## Biaxial strain in the (111) plane needed for a chosen in-plane stress in BaS (rock salt)

The in-plane stress of BaS (rock salt) should come to -0.9 GPa, within 0.1 GPa. I search over the biaxial strain in the (111) plane, with PBEsol in Quantum ESPRESSO 7.5. I can only run the calculation at -1.5, -0.75, +0.75 and +1.5 %.

At -0.75 % the result is -0.5 GPa.

So far the result is too high. I know that more stretching needs more tensile stress. That points to -1.5 %, and there I got -1.1 GPa. No setting meets the tolerance. The target lies between the results of -1.5 % and -0.75 %, but neither is close enough. The closer one is -1.5 %, with -1.1 GPa. A straight line between the two results reaches -0.9 GPa at about -1.25 %.